Finding a crystal of a chosen maximum zone-centre phonon frequency without LO shift among crystals that contain selenium

The 10 candidates are crystals that contain selenium, and the aim is a maximum zone-centre phonon frequency without LO shift of 322 cm⁻¹ within 10 cm⁻¹. Calculations use PBE+D3(BJ) in VASP 6.6.1, one candidate per run.

Each candidate's mean atomic mass is known from the start. The values are as follows.

\begin{tabular}{lrr}
\hline
candidate & structure & mean atomic mass (u) \\
\hline
BiAsTeSe2 & R3m & 114 \\
NbPtSe2S2 & P2/m & 85 \\
NbSeO & P6\_3mc & 63 \\
GeSe2 & CdI2 type & 77 \\
AlInSe3 & Cm & 76 \\
SiSe2 & Ibam & 62 \\
InBiTeSe2 & R3m & 122 \\
ScGaTeSe2 & R3m & 80 \\
GeSeS & P6\_3mc & 61 \\
Cd2SeS & P3m1 & 84 \\
\hline
\end{tabular}

Previous results for crystals that contain selenium indicate that a higher mean atomic mass mostly comes with a lower maximum zone-centre phonon frequency without LO shift. Candidates were chosen with this in mind. The search starts with GeSeS, for which a maximum zone-centre phonon frequency without LO shift of 354 cm⁻¹ is obtained. Since the last value exceeds the target, a candidate with a higher mean atomic mass is chosen. NbSeO (63 u) gives 462 cm⁻¹. Against the rule of thumb, NbSeO moved the result away from the target. Clearly the mean atomic mass is not the only factor, and the search goes on. To bring the result down, NbPtSe2S2 is calculated next, with a higher mean atomic mass of 85 u. It gives 317 cm⁻¹. This crystal meets the target. The search was completed in three runs.